Search for the strain along [110] under uniaxial stress that brings the density of LaCuSO (P4/nmm) to 6.370 g/cm³, within 0.006 g/cm³. The values are calculated with WC in SIESTA. The set of possible settings is fixed. It consists of -3, -1.5, 0, +1.5 and +3 %.

First run: 0 %, giving 6.340 g/cm³. Because stretching a crystal usually lowers its density and the current value is too low, the next setting to try is -3 %. This yields 6.394 g/cm³. From the last two runs, a straight line puts the target at about -1.7 %. At -1.5 % the value is 6.368 g/cm³. The result is close enough to the target 6.370 g/cm³. No further run is needed.